## Which of the crystals of space group Pm has the wanted formation energy

The task was to find a crystal with a formation energy of −0.517 eV/atom, within 0.030 eV/atom, among 10 crystals of space group Pm. Calculations used r2SCAN+D3(BJ) in VASP, one crystal after another. The table below lists the known mean atomic mass of each candidate.

```
candidate       mean atomic mass (u)
In2Bi2Te5S                    131.77
W2Mo2SeS7                      71.91
GaIn7Te4Se4                   106.23
Hf2Sn2Te3Se2S3                102.61
Nb2W2TeSe7                    102.82
As3PTe6                       102.13
ZrPtSe2S2                      84.73
ZrWSe2S2                       82.85
Pt4Se7S                       113.76
HfTiSe2S2                      74.74
```

Among crystals of space group Pm, a higher mean atomic mass had mostly gone with a higher formation energy in earlier results. We used this to choose. HfTiSe2S2 was calculated first. The formation energy was −1.570 eV/atom. Below the target. A crystal with a higher mean atomic mass was needed. We took Pt4Se7S (113.76 u), which gave −0.450 eV/atom. Fitting a straight line to the last two results gave a mean atomic mass of about 111.43 u. The next run was on GaIn7Te4Se4, with 106.23 u. The value was −0.524 eV/atom. GaIn7Te4Se4 gave −0.524 eV/atom. That met the target of −0.517 eV/atom, after three runs.